# The search for a given density among crystals with the cubic perovskite structure that contain oxygen

The aim is to identify which of 10 crystals with the cubic perovskite structure that contain oxygen has a density of 4.1 g/cm³, to within 0.1 g/cm³. The density is calculated with PET-OMAD-S+D3(BJ) in UPET 0.3.1, one candidate at a time. Values of the mean atomic mass, available beforehand for every candidate, are collected in the table below.

| candidate | mean atomic mass (u) |
|---|---|
| BaTiO3 | 47 |
| SrZrO3 | 45 |
| KTaO3 | 54 |
| SrTiO3 | 37 |
| SrSnO3 | 51 |
| CaTiO3 | 27 |
| SrHfO3 | 63 |
| BaZrO3 | 55 |
| BaSnO3 | 61 |
| PbTiO3 | 61 |

Among crystals with the cubic perovskite structure that contain oxygen, a higher mean atomic mass has generally been found to accompany a higher density in earlier results. The selection of candidates is guided accordingly.

1. The search begins with SrHfO3, for which the calculation gives 7.7 g/cm³.
2. Since the result exceeds the target, the next candidate is chosen with a lower mean atomic mass. This is CaTiO3, with a mean atomic mass of 27 u, and its calculation yields 4.1 g/cm³.

As this value is within the tolerance of the target, the search is concluded, and this crystal is the one sought.